# Setting the maximum zone-centre vibration frequency of ScGaN2 (R-3m) by adjusting the share of Ga replaced by Al

Using PBE in VASP, we look for the share of Ga replaced by Al that brings the maximum zone-centre vibration frequency of ScGaN2 (R-3m) to 629.08 cm⁻¹, within 4.00 cm⁻¹. Only the settings 0, 33.3, 66.7 and 100 % are available for runs.

We start at 33.3 %, which gives 636.94 cm⁻¹. This is above the target. With only one point, the direction is not yet clear, so we try 0 % next, which gives 618.36 cm⁻¹. Between the neighbouring settings 0 % and 33.3 % the result crosses 629.08 cm⁻¹, but neither run is within the tolerance, so no available setting will do. The closest result is 636.94 cm⁻¹, from 33.3 %. A linear estimate places the target at about 19 %.